## Tuning the in-plane stress of NiSbTe4 (P2/m) by biaxial strain in the (010) plane

The aim is to find the biaxial strain in the (010) plane at which the in-plane stress of NiSbTe4 (P2/m) reaches -1.9 GPa, within 0.2 GPa. This is determined by a series of PBE+D3(BJ) calculations in VASP 6.6.1. Within this study, a crystal can be evaluated at -1.6, -0.8, +0.8 and +1.6 % only.

Starting at -0.8 %, one obtains -0.9 GPa. So far the value is too high. It is known that more stretching needs more tensile stress. The search therefore moves to -1.6 %, and the result is -1.8 GPa. With this result inside the tolerance, the search is complete after two runs.